We have 11 crystals of space group C2 that contain sulfur and want one with a density of 2.97 g/cm³, allowing 0.10 g/cm³. Calculations with MACE-MPA-0 in MACE 0.3.16 are made for one candidate at a time. For every candidate the mean atomic mass is known beforehand, and we list it below.

| candidate | mean atomic mass (u) |
|---|---|
| ZnAg2SiSe2S2 | 66.4 |
| Al2Ag2SeS3 | 55.6 |
| Al2Au2SeS3 | 77.9 |
| Al2In2S5O | 46.0 |
| Al2Cu2SeS3 | 44.5 |
| Ge4Se5S3 | 65.1 |
| Zn6Te5S | 88.5 |
| Li2Al2SeS3 | 30.4 |
| BPS2O2 | 23.0 |
| Sn4Pb6Te6SeS3 | 132.9 |
| Li2Ga2TeS3 | 47.1 |

We let earlier results for crystals of space group C2 that contain sulfur guide the choice. In those, a higher mean atomic mass mostly came with a higher density. We begin with Sn4Pb6Te6SeS3, for which the calculation gives 6.99 g/cm³. This is too high, so we turn to a crystal with a lower mean atomic mass: Al2In2S5O, whose mean atomic mass is 46.0 u. It gives 4.13 g/cm³. The result is above the target. We therefore try Li2Al2SeS3, with a lower mean atomic mass of 30.4 u, and obtain 2.40 g/cm³. By a straight-line estimate, we want a mean atomic mass of about 35.5 u. The remaining candidate closest to this is Al2Cu2SeS3, at 44.5 u, and it gives 3.77 g/cm³. After four runs, the search ends without a match. Taken together, the results so far and the rule that guided the search place the wanted crystal at a mean atomic mass between 30.4 u and 44.5 u, yet none of the untried candidates falls in that range. The closest result was that of Li2Al2SeS3, at 2.40 g/cm³.